**A target change in volume per atom among point defects in crystals that contain carbon**

Among 8 point defects in crystals that contain carbon, we look for one with a change in volume per atom of 0.721 %, to within 0.060 %. Each candidate is calculated in turn with PBE, using CP2K. Before choosing, we list the distance to the site's neighbours of each candidate, which earlier calculations have already provided.

| candidate | crystal structure | defect | mean distance to neighbours (Å) |
|---|---|---|---|
| Si3C | C2/m | 12.5% B | 1.6931 |
| TiSi5C6 | P3m1 | 20% P | 1.8691 |
| ZrNb2C3 | P-3m1 | 8.33% O | 2.3834 |
| Si8Ge3C5 | P-4 | N-doped, cell of 32 atoms | 2.0740 |
| SiSnC2 | I-42d | Pb-doped, cell of 32 atoms | 2.2683 |
| TiVRuC | P-3m1 | 12.5% Ir | 2.8076 |
| NbC | I4/mmm | 6.25% S, +1.6% biaxial strain in the (001) plane | 2.4738 |
| Si2C | P-3m1 | Sn-doped, cell of 24 atoms | 2.9740 |

In earlier results for point defects in crystals that contain carbon, the distance to the site's neighbours and the change in volume per atom mostly rise together: a larger distance to the site's neighbours tends to come with a larger change in volume per atom. This informs which candidate we take. First we calculate TiSi5C6 with 20% P and obtain −0.555 %. The value falls short, so we go to N-doped Si8Ge3C5, whose distance to the site's neighbours of 2.0740 Å is larger. We obtain −0.184 %. From a linear estimate based on the last two results, the target lies at a distance to the site's neighbours of about 2.5738 Å. The nearest remaining candidate, NbC with 6.25% S with 2.4738 Å, gives 1.426 %. If we draw a straight line through the last two results, the target falls at a distance to the site's neighbours of roughly 2.2987 Å. The closest candidate left is Pb-doped SiSnC2, at 2.2683 Å, which yields 0.706 %. That matches the target of 0.721 %, so this crystal is the one sought.